### Identifying a crystal with a given mean nearest-neighbour distance among crystals that contain silver

Among 14 crystals that contain silver, the crystal with a mean nearest-neighbour distance of 2.27 Å, within 0.03 Å, was searched for by calculating candidates individually with SevenNet-l3i5 in SevenNet 0.13.0.

The mean atomic mass of every candidate is known in advance and is given in the following table.

| candidate | structure | mean atomic mass (u) |
|---|---|---|
| In2CuAgSe4 | I-4 | 89.62 |
| AlAgPtRu2 | I4mm | 106.41 |
| ZrAgSiAs | P4/nmm | 75.53 |
| GaNiCuAg | F-43m | 74.96 |
| AlAg2BSe4 | I-4 | 71.18 |
| AgIr | Cmmm | 150.05 |
| SrZrAg2Te4 | Cmm2 | 113.12 |
| Ni3Ag2PdSn2 | Pm | 91.96 |
| Rb2TiAgF6 | Fm-3m | 44.07 |
| Al2TlAgF8 | I4/mmm | 43.18 |
| NaAgBi2O6 | R3 | 64.48 |
| LaAgO2 | P6_3/mmc | 69.69 |
| LiTa2AgO6 | R32 | 57.27 |
| CoCu2Ag3Sn6 | P-3m1 | 101.82 |

For crystals that contain silver, previous calculations indicate that those with a higher mean atomic mass mostly also have a larger mean nearest-neighbour distance, and the next candidate was chosen on this basis. The search started with AlAgPtRu2, yielding 2.66 Å. The result lies above the target. The next candidate, NaAgBi2O6, has a lower mean atomic mass (64.48 u) and gave 2.20 Å. Linear estimation from the two most recent results points to a mean atomic mass of about 70.86 u. Among the remaining crystals, AlAg2BSe4, with 71.18 u, is closest and gave 2.28 Å. This crystal thus satisfies the target of 2.27 Å and concludes the search.